Search over pressure for BN (Fmm2): the band gap should come to 4.3 eV within 0.1 eV. Calculations: G0W0@PBE, VASP. The crystal structures had been relaxed with rev-vdW-DF2 before these calculations. Runs are limited to 0, 1, 2 and 4 GPa.

Initial setting 0 GPa gives 5.0 eV. The first run used a setting at one end of the available range, and its value came out too high. Only settings on one side remain, so the next run uses 1 GPa. It gives 4.8 eV. Drawing a straight line through the last two results gives about 3.5 GPa. 4 GPa is the nearest setting and yields 4.3 eV. That lies close enough to the target of 4.3 eV, and the search stops here after three runs.

All runs described above are listed below in the order in which they were made.

| pressure (GPa) | band gap (eV) |
|---|---|
| 0 | 5.0 |
| 1 | 4.8 |
| 4 | 4.3 |